**Which share of Ba replaced by Sr gives BaS (rock salt) the wanted Young's modulus**

This entry looks for the share of Ba replaced by Sr at which BaS (rock salt) has a Young's modulus of 84.93 GPa, within 1.00 GPa. The runs use PBEsol in Quantum ESPRESSO. The choice of setting is limited to 0, 25, 75 and 100 %.

At 0 %, the first result is 65.95 GPa. An extreme setting was tried first. The value it gave was too low. Only one direction is left open. With 25 %, the value is 69.36 GPa. The last change moved the value the right way. Going further, to 75 %, gives 78.76 GPa. The direction was right, the distance too short. A run at 100 % gives 85.45 GPa. This is within the tolerance of the target. The search ends. The setting for exactly 84.93 GPa is about 98.1 %, by interpolation between runs.